Dependence of the density of TiSi (Pnma) on biaxial strain in the (001) plane

For TiSi (Pnma), we seek the biaxial strain in the (001) plane at which the density comes to 4.279 g/cm³ within 0.005 g/cm³, using r2SCAN calculations in the unnamed plane-wave code. Calculations are available only at -0.5, 0, +0.5 and +1 %, so the answer must be chosen from these settings.

A first calculation at -0.5 % yields 4.311 g/cm³. Because stretching a crystal usually lowers its density, a value that is too high calls for a move to +0.5 %. That setting gives 4.247 g/cm³.

A straight line through the last two runs reaches the target near 0.00 %. The nearest available setting, 0 %, gives 4.279 g/cm³. This meets the target of 4.279 g/cm³ within the tolerance, and no further runs are needed.